The task is to find the biaxial strain in the (100) plane at which Na2NiH4Se2O10 (P-1) has an in-plane stress of 0.9 GPa, to within 0.2 GPa. Each run uses MACE-MPA-0 in MACE 0.3.16. Runs can only be done at -2, -1, +1 and +2 %. Nothing in between is available.

We start at +2 % and obtain 1.5 GPa. We know that more stretching needs more tensile stress. With the value so far too high, the next setting to try is +1 %. It gives 0.8 GPa. That is close enough to the target of 0.9 GPa, so the search stops here after two runs.